Shear strain between [001] and [110] as a control on the mean nearest-neighbour distance of GaP (zinc blende)

We want the mean nearest-neighbour distance of GaP (zinc blende) at 2.3842 Å, within 0.0010 Å. Calculations with optB88-vdW in CP2K tell us which shear strain between [001] and [110] achieves this. The answer has to come from a fixed set of settings, because runs are possible only at 0, +1.5, +3 and +4.5 %.

At +4.5 %, our first run yields 2.3693 Å.

Our first choice is the setting at one end of the range, and the result is too low. Only one side is left to search. We continue with +1.5 %, which gives 2.3841 Å. With this value inside the tolerance, the search is complete after two runs.